Calculations with PBEsol, performed in GPAW 26.7.0, are used to determine the share of Au replaced by Cd at which Au2P3 (C2/m) attains a volume per atom of 18.801 Å³, to within 0.090 Å³. The set of settings at which calculations were possible is limited to 0, 25, 50, 75 and 100 %.

At 75 %, the initial run yields 20.165 Å³.
The result exceeds the target, but one run alone does not show which way to move. A second run at 50 % gives 19.802 Å³.
Since the last step fell short, the next run proceeds further in the same direction, to 0 %. It gives 18.760 Å³.
This lies within the tolerance around the target of 18.801 Å³, and the search ends after three runs.